### Finding the right biaxial strain in the (001) plane for a chosen in-plane stress in MgGeN2 (Pna2_1)

Calculations with PBEsol, run in VASP, are used here to find the biaxial strain in the (001) plane that brings the in-plane stress of MgGeN2 (Pna2_1) to 2.4 GPa within 0.5 GPa. Runs are possible at -1.5, -0.75, +0.75 and +1.5 %, and at no other settings.

Starting at −0.75 %, the calculation gives −2.6 GPa. The result so far is too low, and physics points the way: more stretching needs more tensile stress. Moving accordingly to +1.5 % gives 4.7 GPa. Going by a straight line through the last two runs, the target should be near +0.79 %. The nearest setting, +0.75 %, produces 2.4 GPa. That meets the target within the tolerance, so no further runs are needed.